# Searching point defects in crystals that contain selenium for a target change in volume per atom

We want to find, among 13 point defects in crystals that contain selenium, one with a change in volume per atom of 2.6 % give or take 0.1 %. Each candidate is calculated in turn using SevenNet with SevenNet-0. From earlier calculations, the distance to the site's neighbours of every candidate is already known:

| candidate | crystal structure | defect | mean distance to neighbours (Å) |
|---|---|---|---|
| Zn3CdSeS3 | P3m1 | Al-doped, +3% biaxial strain in the (0001) plane, cell of 32 atoms | 2.32 |
| Mo3Se4 | R-3 | Ti-doped, cell of 28 atoms | 2.71 |
| ZnInAsSe | R3m | Cd-doped, cell of 28 atoms | 2.71 |
| InCuSe2 | I-42d | As-doped, cell of 32 atoms | 2.48 |
| NaBiSeS | R3m | Zn-doped, cell of 28 atoms | 2.85 |
| LiGaSe2 | I-42d | Zn-doped, cell of 32 atoms | 2.53 |
| Ca2TeSe | R-3m | Cl-doped, cell of 28 atoms | 3.15 |
| Sn2SeS | R-3m | Br-doped, cell of 28 atoms | 3.19 |
| Mg2TeSe | Pmn2_1 | Sb-doped, cell of 32 atoms | 2.77 |
| Mg3Se2S | P-3m1 | 16.7% Al | 2.62 |
| AlGaAg2Se4 | I-4 | Ge-doped, cell of 32 atoms | 2.49 |
| Cd3TeSeS | P3m1 | Sb-doped, −1.5% biaxial strain in the (0001) plane, cell of 24 atoms | 2.75 |
| BeCdTeSe | P3m1 | Br-doped, cell of 36 atoms | 2.83 |

Earlier results for point defects in crystals that contain selenium show that those with a larger distance to the site's neighbours mostly have a larger change in volume per atom. This guides which candidate to try next.

First up is Ti-doped Mo3Se4. The calculation gives a change in volume per atom of 0.1 %. Too low, so we pick a candidate with a larger distance to the site's neighbours. Br-doped Sn2SeS has 3.19 Å and gives 3.5 %. The last two results, joined by a straight line, point to a distance to the site's neighbours near 3.06 Å. Running Cl-doped Ca2TeSe, whose distance to the site's neighbours of 3.15 Å is the nearest among those left, gives 0.1 %. The search ends here without a match. Based on the results so far and the rule that guided the search, the wanted crystal should have a distance to the site's neighbours between 3.15 Å and 3.19 Å, but none of the untried candidates falls in that range. The closest result came from Br-doped Sn2SeS, at 3.5 %.